# Selecting among crystals of space group P6_3mc by their band gaps

Which of 8 crystals of space group P6_3mc reaches a band gap of 0.649 eV within 0.030 eV? I address this with PBE+D3(BJ) calculations in GPAW 26.7.0, one candidate after another. All structures were relaxed with PBEsol prior to the calculations reported here. Below, the candidates are listed with their mean atomic mass, which is already known.

| candidate | mean atomic mass (u) |
|---|---|
| NaHgP | 85 |
| SnC | 65 |
| NaZnP | 40 |
| NaSnP | 58 |
| NaMgP | 26 |
| NaCdP | 55 |
| MgZn4O5 | 37 |
| KMgSb | 62 |

I guide the selection by a trend seen in earlier results for crystals of space group P6_3mc: a higher mean atomic mass mostly comes with a smaller band gap.

The first candidate is NaHgP, for which I obtain 0.000 eV. The result falls short of the target. I therefore choose NaSnP, whose mean atomic mass is lower at 58 u, and obtain 0.631 eV. This crystal is the one sought, as its value is close enough to 0.649 eV to meet the tolerance.